At which share of In replaced by Al does the lattice parameter a of In2AsP (P-4m2) come to 4.20 Å, within 0.02 Å? We answer this with PBE calculations in VASP. Calculations can be run at 0, 25, 50, 75 and 100 % and at no other settings.

The first run, at 0 %, gives 4.29 Å. Result of the first run: too high, at the end of the range of settings. The search therefore continues on the one remaining side, with 50 %, which gives 4.13 Å.

A straight line through the last two results meets the target at about 28 %, so we run at the nearest available setting, 25 %, and get 4.21 Å. That lies within tolerance of the target of 4.20 Å. The search ends after three runs.